The target is a lattice parameter a of 3.746 Å for TiO2 (I4_1/amd). A deviation of up to 0.001 Å is acceptable. We change the pressure and calculate with PBEsol in Quantum ESPRESSO. Only the following settings can be chosen for a run: 0, 3, 6, 9 and 12 GPa.

The first run is at 3 GPa. It gives 3.764 Å. The current value is too high. Here the physics helps, since pressure usually shortens the lattice parameters. The next setting is therefore 9 GPa. It gives 3.751 Å. Draw a straight line through the last two runs. It reaches the target at about 11.3 GPa. The nearest available setting is 12 GPa, which gives 3.746 Å. The result at 12 GPa is 3.746 Å. That lies within the tolerance. The search ends here.